Target: an effective electron mass of 2.10 mₑ, give or take 0.06 mₑ. Candidates: 11 crystals that contain chromium. Method: r2SCAN+rVV10 in the unnamed plane-wave code, one crystal per run. For every candidate, the band gap is available from earlier calculations. They are listed below.

```json
[
  {"candidate": "Cr2CdS4 (spinel)", "band gap (eV)": 1.28},
  {"candidate": "CrTeO6 (Pm)", "band gap (eV)": 1.36},
  {"candidate": "Rb3Cr2Cl9 (P6_3/mmc)", "band gap (eV)": 2.37},
  {"candidate": "MnCrAl2Cl4O4 (Fmm2)", "band gap (eV)": 0.51},
  {"candidate": "CrH2O2 (Cmc2_1)", "band gap (eV)": 1.16},
  {"candidate": "Cr3WO12 (Pm)", "band gap (eV)": 1.47},
  {"candidate": "MnCr2S4 (spinel)", "band gap (eV)": 1.07},
  {"candidate": "Cr2SiGeSe6 (R3)", "band gap (eV)": 1.23},
  {"candidate": "Cr2SiGeS6 (R3)", "band gap (eV)": 1.27},
  {"candidate": "CrWO6 (Pm)", "band gap (eV)": 2.15},
  {"candidate": "RbVCrO6 (Imma)", "band gap (eV)": 0.79}
]
```

The choice is guided by earlier results for crystals that contain chromium, in which a larger band gap mostly meant a larger effective electron mass.

MnCrAl2Cl4O4 first. Its effective electron mass is 1.01 mₑ.

The result is below the target, so we move to a larger band gap. Cr3WO12 has 1.47 eV and gives 1.99 mₑ.

Since that is too low, we pick a crystal with a larger band gap, namely CrWO6 at 2.15 eV. It gives 1.65 mₑ.

The rule of thumb fails for CrWO6: its result moves away from the target. The band gap is not the whole story, and we keep going. Since that is too low, we pick a crystal with a larger band gap, namely Rb3Cr2Cl9 at 2.37 eV. It gives 2.06 mₑ.

That settles it. This crystal is the one looked for.